**Finding the share of In replaced by Ga that gives In4SbP3 (P-43m) the wanted density**

This entry searches for the share of In replaced by Ga at which the density of In4SbP3 (P-43m) is 4.80 g/cm³, allowing 0.02 g/cm³. PBE calculations in VASP 6.6.1 supply the values. The setup allows runs at 0, 25, 50, 75 and 100 %, with no settings in between or beyond these.

At 50 % the result is 4.70 g/cm³. The value is too low, but one point does not show the direction. I try 0 % next, which gives 4.86 g/cm³.

A linear estimate from the last two points puts the target near 19 %. I run at 25 %, the closest setting, and get 4.79 g/cm³. That is close enough to the target of 4.80 g/cm³, and the search stops after three runs.